To establish the strain along [010] under uniaxial stress that gives W3MoO12 (Pmm2) a mean nearest-neighbour distance of 1.8159 Å (tolerance 0.0008 Å), a series of r2SCAN calculations was performed with the unnamed code. Runs are available at -3, -1.5, 0, +1.5 and +3 % and at no other settings.

The first calculation, at 0 %, gave 1.8103 Å. It is known that stretching a crystal usually moves its atoms apart. With the current value too low, the search moved to +3 %, where the result was 1.8182 Å. A linear estimate based on the last two runs places the target near +2.1 %. We therefore calculated at +1.5 %, the closest available setting, and obtained 1.8141 Å. No setting met the tolerance. The target of 1.8159 Å lies between the results for +1.5 % and +3 %, which are neighbouring settings, but neither result is close enough. The nearer of the two is +1.5 %, with 1.8141 Å, and linear interpolation between them places the target at about +2.2 %.